The task was to determine at which share of Mn replaced by Re Mn3CdGe2 (P6/mmm) has a lattice parameter c of 4.1380 Å to within 0.0090 Å. I answered it with r2SCAN runs in the unnamed code. In this setup, runs are possible only at 0, 33.3, 50, 83.3 and 100 %.

I began with a run at 33.3 %, which gave 3.9453 Å.

The value is below the target. To find the direction, I tried 0 %, which gave 3.7864 Å.

The linear estimate from the two latest runs is 74 %. Taking the nearest setting, 83.3 %, I obtained 4.1216 Å.

The last step went the right way but not far enough, so I ran 100 % next. It gave 4.1438 Å.

The result lies within the tolerance of the target, so no further runs are needed.

I estimate by interpolation that exactly 4.1380 Å is reached at about 95.6 %.